Adjusting the strain along [100] under uniaxial stress to set the mean nearest-neighbour distance of Ca2Li2SbAs (Pmm2)

We sought the strain along [100] under uniaxial stress at which Ca2Li2SbAs (Pmm2) had a mean nearest-neighbour distance of 2.7492 Å, within 0.0008 Å, and answered the question with PBE in VASP. Only the settings -2.4, -1.2, 0, +1.2 and +2.4 % were open to calculation.

Starting at +1.2 %, the calculation gave 2.7535 Å. The current result was too high. As stretching a crystal usually moves its atoms apart, the setting was moved to 0 %, where the value came out at 2.7491 Å. This result met the target of 2.7492 Å within the tolerance, which ended the search after two runs.